For TaNiSi2 (I4/mmm), the pressure is sought at which its density comes to 9.440 g/cm³, within 0.020 g/cm³, by means of PBEsol calculations performed with CP2K. Calculations are available only at 0, 2.5, 5 and 7.5 GPa, so the answer can be given only in terms of these settings.

A first calculation at 0 GPa gives a value of 9.205 g/cm³.

The value obtained so far is too low, and since pressure raises the density, the next run was placed at 5 GPa, which gave 9.432 g/cm³.

With this value inside the tolerance, the search is complete, having taken two runs in total.